# Finding the share of Ga replaced by Al that gives GaP (zinc blende) the wanted refractive index

For GaP (zinc blende), we want the share of Ga replaced by Al at which its refractive index equals 3.255 within 0.020. Runs with PBE in VASP settle this. The settings available for the runs were 0, 25, 50, 75 and 100 %, and no others.

The search begins at 75 %, with a result of 2.956.

That is too low, and one run does not tell us which way to go, so a second run follows at 25 %. It gives 3.154.

The last step went the right way but not far enough, so we go further, to 0 %. It gives 3.262.

Since the result now agrees with the target within the tolerance, no further runs are needed.

To hit 3.255 exactly, interpolation between the runs suggests about 1.6 %.